# Finding the pressure that gives ScAl2BiO6 (I-42m) the wanted volume per atom

I want to find the pressure at which ScAl2BiO6 (I-42m) has a volume per atom of 9.68 Å³, to within 0.02 Å³. The runs use LDA in VASP 6.6.1. For reference, the settings that can be run are 0, 2.5, 5, 7.5 and 10 GPa. Values in between cannot be computed directly.

First run: at 0 GPa, the value is 9.77 Å³.

So far the result is too high. It is known that pressure lowers the volume per atom. That points to 2.5 GPa as the next setting, and it gives 9.67 Å³. This meets the target of 9.68 Å³ within the tolerance, which ends the search.